To find the biaxial strain in the (010) plane at which the effective hole mass of Si3GeO8 (C2/m) comes to 1.38 mₑ (within 0.01 mₑ), I ran PBE calculations in Quantum ESPRESSO 7.5. The available runs are at 0, +0.75, +1.5 and +2.25 %, and computing at any other setting was not possible.

I began at 0 % and got 1.31 mₑ. With the first run at the end of the range already too low, the search could only move one way. Running +0.75 % gave 1.34 mₑ. The last two results, joined by a straight line, hit the target at roughly +1.75 %. So next is +1.5 %, giving 1.38 mₑ. Close enough: the result is within tolerance, and three runs were needed in total.